Calculations with LDA in VASP determine the thickness of a film with (001) faces at which the work function of TiSi2 (Fddd) comes to 3.933 eV, within 0.004 eV. All calculations use structures relaxed earlier with PBE. Runs can be performed at 4.3, 6.4, 8.6 and 10.7 Å and at no other setting.

Starting at 6.4 Å gives 4.034 eV.

Too high. One run gives no direction, so a second is made at 10.7 Å: 3.931 eV. This meets the target within the tolerance, and no further runs are needed.